Screening crystals of space group C2/m that contain oxygen by band gap

This search asks which of 13 crystals of space group C2/m that contain oxygen has a band gap of 1.65 eV, within 0.10 eV. We calculate the band gap with PBE in Quantum ESPRESSO, one candidate at a time.

The following table lists the formation energy for each candidate, taken from earlier calculations.

| candidate | formation energy (eV/atom) |
|---|---|
| AlGaCu2O4 | -1.66 |
| Ba4TaGaO8 | -2.68 |
| Cu7AgO4 | -0.36 |
| FeRuBi2O6 | -0.92 |
| TiSiSn2O8 | -2.13 |
| HfTi2SiO8 | -2.98 |
| Hf3GeO8 | -2.94 |
| Sr2ZrSnO6 | -2.76 |
| Ta2O5 | -2.75 |
| Cd2As2O7 | -1.16 |
| Co3NiPd2O6 | -0.84 |
| Cu7AuO4 | -0.33 |
| Ba2SnPbO6 | -1.89 |

The search draws on a trend from earlier results: crystals of space group C2/m that contain oxygen with a higher formation energy mostly have a smaller band gap.

First, we calculate Ba4TaGaO8 and obtain 3.17 eV. Too high, so we choose AlGaCu2O4, whose formation energy is higher at -1.66 eV/atom. Its result is 1.27 eV. From a straight line through the last two points, the target lies at a formation energy near -1.86 eV/atom. The nearest remaining crystal, Ba2SnPbO6 at -1.89 eV/atom, returns 0.31 eV. With Ba2SnPbO6, the value moves away from the target, which shows that the formation energy is not the only factor at work. To raise the value, the next candidate is TiSiSn2O8, with a lower formation energy of -2.13 eV/atom. It gives 1.68 eV. This crystal reaches the target of 1.65 eV within the tolerance, and the search stops.